To find the biaxial strain in the (001) plane that gives Pb5Te2Se3 (C2/m) a volume per atom of 30.13 Å³ within 0.04 Å³, I ran PBEsol calculations in VASP. The setup allows runs at -1, -0.5, 0, +0.5 and +1 % and at no other settings.

The first run, at 0 %, gives 30.32 Å³.

The value so far is too high. Since stretching a crystal usually gives it more volume, the next run was -0.5 %, which gave 30.13 Å³.

This lies within the tolerance of the target, which ends the search.